The question is which of 16 crystals that contain tantalum has a formation energy of −0.5826 eV/atom, within 0.1000 eV/atom. The formation energy is calculated with PBEsol in VASP 6.6.1, for one candidate at a time. Earlier calculations give the volume per atom for every candidate. They are listed below.

| candidate | volume per atom (Å³) |
|---|---|
| LaTaSiGeO8 (I-4m2) | 12.235 |
| TaNb5C6 (Amm2) | 11.336 |
| Sr2TaRuO6 (P4/mmm) | 12.576 |
| TaVGe (P3m1) | 16.049 |
| Ta3WMo3 (R3m) | 16.251 |
| TaWMoP3 (Amm2) | 14.634 |
| LiLaTa2O6 (P4/mmm) | 12.708 |
| ZrTaCN (R-3m) | 11.473 |
| HfTa3Si2 (Fmm2) | 16.311 |
| Ta2Si3Ge (Amm2) | 14.787 |
| TaNb2VN4 (Pmm2) | 10.130 |
| Ta3BeGa (Cmmm) | 15.018 |
| Ta4NbV3C4 (Pm) | 12.563 |
| TaWTe3S (Pm) | 24.005 |
| LuTa2AlO8 (Immm) | 11.540 |
| TaAl2BiO8 (P2) | 10.439 |

Among crystals that contain tantalum, the volume per atom and the formation energy mostly rise together. So a larger volume per atom points to a higher formation energy. This guides the next choice. TaNb2VN4 is the first candidate. Its formation energy is −1.3447 eV/atom. The value is too low. So the search moves to a larger volume per atom. The next candidate is Ta4NbV3C4 (12.563 Å³), which gives −0.5623 eV/atom. This crystal fits. Two runs were made in all.